Task: determine the biaxial strain in the (001) plane for which the band gap of Ba2TiSnO6 (Fm-3m) equals 2.418 eV to within 0.020 eV, using PBE calculations in VASP. The available settings are -2, -1, 0, +1 and +2 %. Runs cannot be performed anywhere else.

The first run, at 0 %, gives 2.672 eV. This is too high, and one run does not show which way to go, so a second run is made at +1 %. It gives 2.547 eV. Linearly, the target would lie at about +2.0 %. The closest setting available is +2 %. It gives 2.427 eV. This falls within the tolerance, which ends the search.